**Crystals that contain nitrogen screened by density**

Target: a density of 10.84 g/cm³ ± 0.20 g/cm³. Candidates: 8 crystals that contain nitrogen. Method: PET-OMAD-S, UPET, one candidate per run. For each candidate the mean atomic mass is known in advance. The table gives these values.

```
candidate  structure  mean atomic mass (u)
Al2SbP2N       I-4m2                  41.9
ZrNbCN        P4/mmm                  52.5
Sc3InN4         Cmmm                  38.2
Ta2Nb2VN5      P-6m2                  66.9
Nb3VC2N2        P3m1                  47.7
Ta3Nb2VN6       P321                  72.0
Nb5C2N3         R-3m                  53.1
NbAlN         P4/nmm                  44.6
```

Earlier results for crystals that contain nitrogen show that those with a higher mean atomic mass mostly have a higher density. This guides the choice of candidates.

Sc3InN4 is calculated first, giving a density of 5.52 g/cm³. This is too low, so a crystal with a higher mean atomic mass is taken next: Ta2Nb2VN5, with 66.9 u. It gives 10.84 g/cm³. That identifies the crystal in question, and the search stops here.